Goal: among 9 crystals of space group Pmc2_1 that contain oxygen, find one whose shear modulus is 122 GPa, allowing 3 GPa either way. We run rigid-ion Morse in LAMMPS for one candidate at a time. We start from the volume per atom of the candidates, which earlier calculations have already provided.

```
candidate   volume per atom (Å³)
Mg3NiSi2O8                10.502
MgZnSn2O6                 11.019
MgCoO2                    12.021
TiSiO4                    19.026
MgZnGe2O6                  9.341
MgZnO2                    11.849
SrSc2ZrO6                 12.244
MnZnO2                    12.697
Mg3ZnSi2O8                10.482
```

Among crystals of space group Pmc2_1 that contain oxygen, a larger volume per atom has mostly gone together with a lower shear modulus in earlier results, which helps guide the choice here.

Starting with Mg3NiSi2O8, we get 63 GPa. The result is below the target, so we move to a smaller volume per atom and try MgZnGe2O6, at 9.341 Å³. It gives 123 GPa. So this crystal matches within the tolerance, and the search stops here.